For In6AsP5 (R3), the share of In replaced by Al is varied until the lattice parameter a is within 0.0200 Å of 7.1887 Å. All runs use PET-OMAD-S in UPET. Calculations are available only at 0, 16.7, 50, 83.3 and 100 %.

Starting value: 7.1423 Å at 16.7 %. Below target, direction unknown. Next run at 50 %: 6.9614 Å. Since the last step went the wrong way, 0 % is tried on the other side. Result: 7.2288 Å. Between 0 % and 16.7 %, which are neighbours in the set of settings, the result crosses 7.1887 Å without coming within the tolerance. Closest: 0 %, 7.2288 Å. Estimated position of 7.1887 Å by linear interpolation: about 8 %.

Table of runs, in the order performed:

```json
[
  {"share replaced (%)": 16.7, "a (Å)": 7.1423},
  {"share replaced (%)": 50, "a (Å)": 6.9614},
  {"share replaced (%)": 0, "a (Å)": 7.2288}
]
```